Screening crystals that contain tantalum for a wanted density

The aim is to find which of 11 crystals that contain tantalum has a density of 6.318 g/cm³, within 0.300 g/cm³. The density is calculated for one candidate at a time with r2SCAN in VASP 6.6.1.

The mean atomic mass is already known for each candidate and is listed in the table below.

\begin{tabular}{lr}
\hline
candidate & mean atomic mass (u) \\
\hline
Ta3WN2 (Imm2) & 125.78 \\
Ta3NbGa4O16 (C2) & 48.78 \\
HfTa2C3 (I4/mmm) & 96.07 \\
TiTaNb2O8 (Pm) & 45.22 \\
Ta7Ni6 (R-3m) & 124.52 \\
TaRuCN (P4/mmm) & 77.01 \\
TiTaPb2O6 (Fm-3m) & 73.92 \\
TaRuN (P4/nmm) & 98.68 \\
TaNbSi (Ima2) & 100.65 \\
TaNbC2 (Pmmn) & 74.47 \\
LuTaO4 (P-42\_1m) & 69.99 \\
\hline
\end{tabular}

The choice was guided by earlier results for crystals that contain tantalum, among which those with a higher mean atomic mass mostly also have a higher density.

For the first candidate, Ta3WN2, the result is 16.215 g/cm³.

Since the value is too high, the next candidate is TiTaNb2O8, with a lower mean atomic mass of 45.22 u. Its result is 6.516 g/cm³.

This crystal meets the target within the tolerance, which ended the search after two runs.